Target: a minimum optical phonon frequency of 38.8 cm⁻¹, within 3.0 cm⁻¹, among 9 crystals that contain gallium. Each candidate is calculated in turn with PBEsol in the unnamed code. For each candidate, the volume per atom is already known from earlier calculations:

```json
[
  {"candidate": "Ga3As2N", "structure": "I-4m2", "volume per atom (Å³)": 18.297},
  {"candidate": "Ga7Sb2As2P3", "structure": "R3m", "volume per atom (Å³)": 23.133},
  {"candidate": "AlGa3InSb5", "structure": "R3m", "volume per atom (Å³)": 29.875},
  {"candidate": "GaCuHg2S4", "structure": "I-4", "volume per atom (Å³)": 21.506},
  {"candidate": "V2GaC", "structure": "R3m", "volume per atom (Å³)": 11.567},
  {"candidate": "Ga5InP6", "structure": "Cm", "volume per atom (Å³)": 20.918},
  {"candidate": "Ga2CdO4", "structure": "I-4", "volume per atom (Å³)": 14.287},
  {"candidate": "Ga4SbAs3", "structure": "Amm2", "volume per atom (Å³)": 24.149},
  {"candidate": "AlGaIn2S6", "structure": "R3", "volume per atom (Å³)": 19.680}
]
```

Earlier results for crystals that contain gallium show that those with a larger volume per atom mostly have a lower minimum optical phonon frequency. This guides the choice of candidates.

1. Starting with Ga7Sb2As2P3 gives a minimum optical phonon frequency of 31.7 cm⁻¹.
2. The value is below target. A smaller volume per atom should help, so GaCuHg2S4 (volume per atom 21.506 Å³) was run next and gives 37.0 cm⁻¹.

Target of 38.8 cm⁻¹ met. This crystal is the one the search was after.